At which strain along [001] under uniaxial stress does the transverse strain of Nb2V2CN3 (Imm2) reach -0.62 %, within 0.07 %? We answer this with PBEsol calculations in VASP. The search is limited to the settings -3, -1.5, +1.5 and +3 %.

A first run at -3 % returns 0.76 %.
The value so far is too high. Since a crystal that is stretched in one direction usually shrinks across it, the search moves to -1.5 %, which gives 0.37 %.
From a linear estimate on the last two points, the target lies at about +2.3 %. The run at the nearest setting, +3 %, gives -0.66 %.
This lies within the tolerance of the target, so the search ends here.

All runs described above appear in the table below, in the order in which they ran.

| strain (%) | transverse strain (%) |
|---|---|
| -3 | 0.76 |
| -1.5 | 0.37 |
| 3 | -0.66 |